From a set of 15 films that contain aluminium, a crystal with a work function of 4.637 eV, within 0.030 eV, is to be found by successive PBEsol calculations with VASP. Earlier calculations provide the mean nearest-neighbour distance of every candidate, and these values are collected below.

```
candidate          crystal structure                     film  mean nearest-neighbour distance (Å)
Al6Co(100)                    I4/mmm                    7.0 Å                               2.5960
BeAlB(110)                         –   9 Å, Al at the surface                               2.1040
Al3Rh2Ir(001)                   C2/m                   12.6 Å                               2.5311
Al3CoNi2(100)                   Cmmm                    8.1 Å                               2.4170
MgAl7(11-20)                    R-3m                    4.3 Å                               2.8159
Al3Ni(010)                    P2_1/m                    8.6 Å                               2.4418
La2Al6AuPt(010)                   Cm                    4.3 Å                               2.6165
Al2CO(11-20)                     R3m                    4.8 Å                               1.8532
Al4InSb4P(100)                   I-4                    4.8 Å                               2.6359
Al2NiAgRu(110)                  I4mm                    4.2 Å                               2.4460
Al4Ni3(110)                     C2/m                    3.6 Å                               2.3546
Al2Cu3(001)                        –  10 Å, Al at the surface                               2.4492
Sr5Al12Ga8(100)                    –  11 Å, Ga at the surface                               2.7735
Mg2Al3Ga5Au5(110)                  –  11 Å, Mg at the surface                               2.5909
TiAl2(001)                      Cmcm                    3.8 Å                               2.6884
```

Earlier results for films that contain aluminium show that a larger mean nearest-neighbour distance mostly goes with a smaller work function, and this trend is used to guide the choice of candidates.

1. A value of 4.092 eV is obtained for MgAl7(11-20), the first candidate.
2. Since this result is too low, a crystal with a smaller mean nearest-neighbour distance is selected next: Al2Cu3(001), with 2.4492 Å, which gives 4.482 eV.
3. Linear estimation based on the last two results indicates a mean nearest-neighbour distance of roughly 2.3035 Å. The candidate nearest to this, Al4Ni3(110) at 2.3546 Å, results in 4.357 eV.
4. Contrary to expectation, the result for Al4Ni3(110) departs further from the target. The mean nearest-neighbour distance thus provides only a partial guide, and the search goes on. As the result is too low, BeAlB(110) is calculated next, its mean nearest-neighbour distance of 2.1040 Å being smaller. It yields 4.630 eV.

This result is within the tolerance, so this crystal was identified as the one sought.